**Screening films with (100) faces that contain gold by density of states near the Fermi level**

The task is to find, among 8 films with (100) faces that contain gold, a crystal whose density of states near the Fermi level is 0.314 states/eV per atom within 0.010 states/eV per atom. The calculations use PBEsol in the unnamed code. They are done one candidate at a time. Previous calculations already give one property for each candidate. That property is the mean nearest-neighbour distance. The table shows it.

| candidate | crystal structure | film | mean nearest-neighbour distance (Å) |
|---|---|---|---|
| AgAu3(100) | I4/mmm | 4.1 Å | 2.8155 |
| NiAg4AuSn2(100) | – | 9 Å, Au at the surface | 2.7730 |
| CuAu5Sn6(100) | C2/m | 19.8 Å | 2.7324 |
| AuSn2Sb2(100) | Aea2 | 6.6 Å | 2.7362 |
| AuSn2(100) | Pbca | 6.9 Å | 2.7197 |
| Nb8Au(100) | I4/mmm | 4.8 Å | 2.6898 |
| Ag8Au(100) | I4/mmm | 17.2 Å | 2.8252 |
| CuAuSn8(100) | C222 | 12.9 Å | 2.7001 |

Earlier results for films with (100) faces that contain gold show a trend. Those with a larger mean nearest-neighbour distance mostly have a lower density of states near the Fermi level. We use this to guide the choice.

We start with NiAg4AuSn2(100). The result is 0.435 states/eV per atom. Above the target, so we move to a larger mean nearest-neighbour distance. AgAu3(100) (2.8155 Å) yields 0.309 states/eV per atom. This is the crystal we were looking for. Its result matches the target, 0.314 states/eV per atom.